This search concerns ScNiSb (half-Heusler): which biaxial strain in the (111) plane brings its lattice thermal conductivity at 300 K to 10.9 W/(m K), within 0.1 W/(m K)? Each run is a calculation with PET-OMat-S in UPET. The available settings are limited to -0.5, 0, +0.5 and +1 %, and no runs can be made at other values.

The first run, at 0 %, gives 12.4 W/(m K). Too high. With one run only, the direction is unclear, and a second run at +0.5 % is made. It yields 11.6 W/(m K).

A straight line through the last two runs reaches the target at about +0.94 %. The nearest setting available is +1 %, which gives 10.9 W/(m K). Since this is within the tolerance, the search is closed, having taken three runs in total.